## Reaching a chosen mean nearest-neighbour distance in GaIn3Sb2As2 (Pmm2) by adjusting strain along [010] under uniaxial stress

At which strain along [010] under uniaxial stress does the mean nearest-neighbour distance of GaIn3Sb2As2 (Pmm2) reach 2.6464 Å, within 0.0004 Å? To answer this, calculations with r2SCAN in GPAW are run at several settings. For this question we are restricted to runs at -1, -0.5, 0, +0.5 and +1 %.

The first run, at 0 %, gives 2.6498 Å. The result up to this point is too high. It is known that stretching a crystal usually moves its atoms apart, so the setting has to be shifted accordingly, and with -1 % the calculation gives 2.6452 Å.

The target lies between the results at -1 % and 0 %, so the next run is at -0.5 %, between the two. It gives 2.6472 Å. No available setting reaches the target. The two neighbouring settings -1 % and -0.5 % bracket 2.6464 Å, yet both results miss it by more than the tolerance. Of these, -0.5 % comes closest with 2.6472 Å, and a linear interpolation places the target at about -0.70 %.